**Selecting a crystal with a set density from crystals of four elements**

Which of 10 crystals of four elements has a density of 9.203 g/cm³, within 0.200 g/cm³? Candidates are calculated one at a time with SevenNet-l3i5 in SevenNet.

The following table gives the mean atomic mass of every candidate, known in advance.

```
candidate    structure  mean atomic mass (u)
Zr3HfTi2N6       P-3m1                    53
Ga3InCd2O8        R-3m                    48
Mg6TeSO12          R-3                    25
ZnCr4SiC2        P-6m2                    41
ZrSiGe2O8           P3                    33
TiGe2S2O4           P1                    36
NiCu2Ag3Bi2        R3m                   116
Ti3SnPb2O9      P4/mmm                    55
ZrNb2Co7Mo3        R3m                    75
Al2Ga2InSb5       Imm2                    92
```

Within crystals of four elements, candidates with a higher mean atomic mass have mostly shown a higher density in earlier results, which directs the selection.

First, ZrSiGe2O8 is calculated. Its density is 2.687 g/cm³. The result lies below the target, so the search moves to a higher mean atomic mass. NiCu2Ag3Bi2, at 116 u, gives 10.372 g/cm³. This is too high, so the next candidate has a lower mean atomic mass: ZrNb2Co7Mo3, with 75 u. It gives 9.306 g/cm³. This is the crystal being looked for. The search ends after three runs.